# Searching crystals of space group P6_3mc that contain tellurium for a crystal with the wanted formation energy

Among 11 crystals of space group P6_3mc that contain tellurium, I look for one with a formation energy of −0.94 eV/atom, within 0.03 eV/atom, calculating one candidate at a time with PET-MAD-S 1.6 in UPET 0.3.1. From earlier calculations, the candidates have the following values of mean nearest-neighbour distance.

| candidate | mean nearest-neighbour distance (Å) |
|---|---|
| HgZnTe2 | 2.696 |
| MgZn3Te4 | 2.667 |
| CaGa2GeTe | 2.668 |
| LaTeF | 2.758 |
| BiTeF | 2.697 |
| Cd3TeSe2 | 2.686 |
| K6HgTe4 | 3.222 |
| Mg3ZnTe4 | 2.706 |
| K6MgTe4 | 3.195 |
| K6CdTe4 | 3.213 |
| K6ZnTe4 | 3.141 |

For crystals of space group P6_3mc that contain tellurium, earlier results show the formation energy mostly falling as the mean nearest-neighbour distance rises. I use this to pick the next candidate. My first calculation is for K6ZnTe4 and gives −1.19 eV/atom. That is too low, so I take a crystal with a smaller mean nearest-neighbour distance next: LaTeF, whose mean nearest-neighbour distance is 2.758 Å. It gives −2.92 eV/atom. The result for LaTeF moves away from the target, against the rule of thumb, so the mean nearest-neighbour distance is not all that counts. Since the result lies below the target, I pick MgZn3Te4, whose mean nearest-neighbour distance is smaller at 2.667 Å. It gives −0.70 eV/atom. That is too high, so I take a crystal with a larger mean nearest-neighbour distance next: Mg3ZnTe4, whose mean nearest-neighbour distance is 2.706 Å. It gives −0.95 eV/atom. This lies within the tolerance, so the search ends with this crystal after four runs.